At which biaxial strain in the (001) plane does the effective electron mass of ZrHf3O8 (I-42m) reach 1.096 mₑ, within 0.010 mₑ? We answer this with r2SCAN calculations in the unnamed plane-wave code. The choice is restricted to the settings -2, -1, 0, +1 and +2 %, since runs are possible at these values only.

We start at 0 %, which gives 0.909 mₑ. The value is below the target. One run alone cannot tell us the direction, so we try −1 % next and obtain 0.947 mₑ. That moved toward the target without reaching it, so the next run goes further, to −2 %, and gives 1.093 mₑ. That meets the target: at −2 %, the result is 1.093 mₑ, after three runs in total.

The following table brings together each of the runs described above, kept in their original order.

| strain (%) | electron mass (mₑ) |
|---|---|
| 0 | 0.909 |
| −1 | 0.947 |
| −2 | 1.093 |